Among 11 crystals that contain silicon, we seek a mean nearest-neighbour distance of 2.06 Å, allowing a deviation of 0.02 Å. Calculations with PET-OMAD-S in UPET 0.3.1 proceed one candidate at a time. Before any calculation, we have the mean atomic mass of every candidate, as follows.

```
candidate      structure  mean atomic mass (u)
Hf2SiGe3              C2                 100.5
Ta2Si             I4/mcm                 130.0
ZrHf3Si8              Cm                  70.9
SiGe5              P-3m1                  65.2
MgZnSi2Sb2As2         C2                  67.4
Nb4SiC3         P6_3/mmc                  54.5
SiGe3Sn2            Imm2                  80.6
Zr2HfWSi4             Pm                  82.1
HfMoSi              Pnma                 100.8
Si3PbO8             Immm                  35.0
Si2SnC                Cm                  46.7
```

For crystals that contain silicon, previous results indicate that mean atomic mass and mean nearest-neighbour distance mostly rise together, so that a higher mean atomic mass points to a larger mean nearest-neighbour distance. This serves as a guide in the search. We take Hf2SiGe3 first and obtain a mean nearest-neighbour distance of 2.69 Å. We are above the target and move to Si3PbO8, whose mean atomic mass of 35.0 u is lower. This gives 1.82 Å. A straight line through the last two results puts the target at a mean atomic mass of about 53.1 u. Among the remaining candidates, Nb4SiC3 comes nearest (54.5 u), and it gives 2.25 Å. The last two results, joined by a straight line, point to a mean atomic mass of about 45.9 u. Of the candidates left, Si2SnC (46.7 u) comes closest, and its calculation returns 2.07 Å. With this crystal the search reaches its goal. It takes four runs in all.